We wish to know the pressure at which the volume per atom of AuCl3 (P2_1/c) comes to 24.1 Å³, give or take 0.1 Å³. Calculations with PET-MAD-S 1.6+D3(BJ), carried out in UPET, will settle the question. Only the settings 0, 0.5, 1, 1.5 and 2 GPa can be computed. Intermediate values are not available.

A first calculation at 0.5 GPa yields 24.7 Å³.

As the current value is too high and pressure lowers the volume per atom, the search moves to 1 GPa. This gives 24.1 Å³. This meets the target of 24.1 Å³ within the tolerance, and the search ends after two runs.